Among 10 crystals of space group P6_222, one with a volume per atom of 15.76 Å³ within 0.10 Å³ is sought. PBE+U calculations in VASP treat one candidate at a time.

The mean atomic mass is already known for each candidate:

\begin{tabular}{lr}
\hline
candidate & mean atomic mass (u) \\
\hline
NaCoGeO4 & 31.22 \\
SnO2 & 50.24 \\
EuPt2B & 138.23 \\
EuPt2C & 138.53 \\
MnAgGeO4 & 42.78 \\
FeAgGeO4 & 42.91 \\
CrAgGeO4 & 42.36 \\
SiO2 & 20.03 \\
CrCuGeO4 & 36.02 \\
LiFeGeO4 & 28.49 \\
\hline
\end{tabular}

Within crystals of space group P6_222, earlier data link a higher mean atomic mass with a larger volume per atom in most cases. This guides the choice, and the rule is not applied beyond crystals of space group P6_222. The first candidate is SiO2, with a volume per atom of 14.03 Å³. The next candidate, SnO2, has a higher mean atomic mass of 50.24 u and gives 23.26 Å³. Linear estimate: a mean atomic mass of about 25.69 u. The nearest remaining candidate, LiFeGeO4 (28.49 u), gives 15.79 Å³. With this result the crystal meets the target of 15.76 Å³, after three runs in all.